The task was to find a crystal with an effective electron mass of 0.542 mₑ, within 0.030 mₑ, among 13 crystals that contain silicon. Calculations used r2SCAN in VASP 6.6.1, one crystal after another.

Earlier calculations gave the band gap of each candidate. The table lists them.

```
candidate   structure  band gap (eV)
Si7PbC8         F-43m            1.8
Si3SnO8          P2/m            3.9
Na2SiO3        Cmc2_1            4.7
Ca2SiO4          Pnma            4.8
Si3GeO8         P-4m2            5.5
SiSn3O8          P2/m            2.2
Si2SnO6            C2            4.1
ZnCdSiGeO6         R3            3.1
Si7Ge3          I-4m2            0.6
Si5C7              P1            1.2
LiGaSiO4         C2/m            4.4
LaScSi2O7          C2            5.2
ZrSi2GeO8        C2/m            3.6
```

For crystals that contain silicon, earlier data linked band gap and effective electron mass. A larger band gap mostly came with a larger effective electron mass. That guided which candidate we tried.

Si7Ge3 was calculated first. The effective electron mass was 0.276 mₑ.

The result was below the target. We chose Si5C7, whose band gap was larger at 1.2 eV. It gave 0.535 mₑ.

This was the one. It met the target of 0.542 mₑ, and the search ended after two runs.